Among 14 crystals that contain boron, a crystal with an effective electron mass of 0.35 mₑ within 0.03 mₑ is sought. The candidates are calculated one after another with PBEsol in VASP.

Earlier calculations provide the band gap for each candidate, as summarized below.

```
candidate      structure  band gap (eV)
Ge2B12C               Cm           0.60
Al3B2P5              R3m           0.68
Al3BAs4             Amm2           0.40
Ga3BP4             P-43m           1.12
Al3GaB2P6           P31m           0.82
Y2Al3B3N8             Pm           1.29
Cu2B2Te3S             C2           0.75
Zn3GaBN4              Cc           0.74
Al3BN4              C2/m           2.32
GaPbBO4             Pnma           3.12
GaB4N5               R3m           2.12
GaB3N4             P-43m           3.60
B12BiSb2As3P6         Pm           0.38
Sc2BN3            P6_3mc           2.21
```

Among crystals that contain boron, a larger band gap has been found in earlier results to go mostly with a larger effective electron mass, and the selection was guided accordingly.

The first crystal examined is Sc2BN3, and its effective electron mass is 0.40 mₑ. The result lies above the target. Accordingly, GaB4N5, whose band gap of 2.12 eV is smaller, is calculated next and gives 0.48 mₑ. The value for GaB4N5 does not follow the rule of thumb and lies further from the target. Other factors besides the band gap must therefore play a role, and the search goes on. To lower the result, a crystal with a smaller band gap is selected: Y2Al3B3N8 (1.29 eV). Its calculation yields 1.09 mₑ. The result for Y2Al3B3N8 moved away from the target, contrary to the rule of thumb, so the band gap alone does not decide the outcome. The search is nevertheless continued. To lower the result, a crystal with a smaller band gap is selected: Al3BAs4 (0.40 eV). Its calculation yields 0.13 mₑ. A straight line through the last two results places the target at a band gap of about 0.60 eV. Of the remaining candidates, Ge2B12C comes nearest (0.60 eV) and gives 0.30 mₑ. The last two results, joined by a straight line, indicate a band gap of approximately 0.66 eV. The candidate closest to this, Al3B2P5 (0.68 eV), gives 0.35 mₑ. This crystal is therefore the one that was sought, and the search was concluded after six runs.